# Locating a crystal with a given ionisation energy among films that contain lead

Using VASP 6.6.1 with PBE, we calculate the ionisation energy of 14 films that contain lead, one at a time, looking for a value of 4.836 eV within 0.100 eV.

Earlier calculations have already provided the band gap for all the candidates, which are listed here.

```
candidate            crystal structure                    film  band gap (eV)
SnPbTe2(110)                    P4/mmm                  13.0 Å          0.742
PbS(001)                     rock salt                   8.8 Å          0.993
K2Pb2SbP(11-20)                   P3m1                   4.4 Å          0.804
PbSe(110)                    rock salt                  10.9 Å          0.148
SiPbC2(11-20)                      R3m                   6.8 Å          0.182
PbF2(111)                     fluorite                  13.8 Å          4.270
HfPbS3(010)                       Pnma                   5.7 Å          1.729
BaPbSeS(11-20)                     R3m                   4.5 Å          2.415
MgPbO2(100)                     P4/nmm                   8.0 Å          0.417
YTaPb2O6(010)                     Amm2                  12.4 Å          2.525
Na6HgPb2O6(110)                      –  7 Å, Pb at the surface          1.365
SnPb4Se5(100)                   I4/mmm                   4.4 Å          1.374
SnPb4SeS4(100)                    I4mm                   4.3 Å          1.607
Sr3Ge2PbCl12(11-20)                  –  8 Å, Ge at the surface          3.273
```

To guide the choice, we rely on earlier results for films that contain lead: where the band gap is larger, the ionisation energy is mostly higher as well.

We start with Sr3Ge2PbCl12(11-20). Its ionisation energy is calculated to be 6.393 eV. This is too high, so the next candidate should have a smaller band gap: Na6HgPb2O6(110), with 1.365 eV. It gives 4.353 eV. From a straight line through the two most recent results, we need a band gap of about 1.817 eV. HfPbS3(010), with 1.729 eV, is the closest of the remaining candidates and gives 5.756 eV. The last two results, joined by a straight line, point to a band gap near 1.490 eV. We therefore try SnPb4Se5(100) (1.374 eV), the nearest remaining candidate, and obtain 4.699 eV. A straight line through the last two results puts the target at a band gap of about 1.420 eV. Of the remaining candidates, SnPb4SeS4(100) comes nearest (1.607 eV), and it gives 4.789 eV. This crystal meets the requirement, so no further candidates need to be checked.